Selection among films with (11-20) faces by surface energy

Problem: from 13 films with (11-20) faces, find a crystal with a surface energy of 0.35 J/m² (tolerance 0.04 J/m²). The surface energy is computed with PET-OMat-S in UPET 0.3.1 for one candidate at a time.

The mean nearest-neighbour distance of each candidate is known from earlier calculations and is listed below.

```
candidate	crystal structure	film	mean nearest-neighbour distance (Å)
SiGeC(11-20)	P3m1	9.9 Å	1.9796
Al2Ga2InAs5(11-20)	R3m	4.1 Å	2.4477
CrNiTe2(11-20)	P-3m1	6.0 Å	2.5783
GaInSbAs(11-20)	R3m	6.6 Å	2.6055
TaWN2(11-20)	P3m1	7.6 Å	2.0038
Ga3Sb2As(11-20)	P3m1	6.4 Å	2.5835
CoNi(11-20)	R-3m	3.7 Å	2.3347
AlIn4P5(11-20)	R3m	4.1 Å	2.4570
NbGe2(11-20)	P6_222	3.3 Å	2.5636
CaAl2SiPb(11-20)	P3m1	4.3 Å	2.6585
GaInBiAs(11-20)	R3m	11.0 Å	2.6039
Al5SbAs3P(11-20)	R3m	4.0 Å	2.4133
PdRuSi4(11-20)	R-3m	6.1 Å	2.4212
```

For films with (11-20) faces, earlier results suggest that a larger mean nearest-neighbour distance usually comes with a lower surface energy, so the choice follows that trend. For Al5SbAs3P(11-20), chosen first, the result is 0.53 J/m². Since the value exceeds the target, we turn to a crystal with a larger mean nearest-neighbour distance, AlIn4P5(11-20) (2.4570 Å). Its result is 0.49 J/m². Linear estimate from the last two results: the target should lie at a mean nearest-neighbour distance near 2.6099 Å. The closest remaining candidate is GaInSbAs(11-20), with 2.6055 Å. Its result is 0.34 J/m². With a result this close to 0.35 J/m², this crystal is the one looked for, and the search is complete.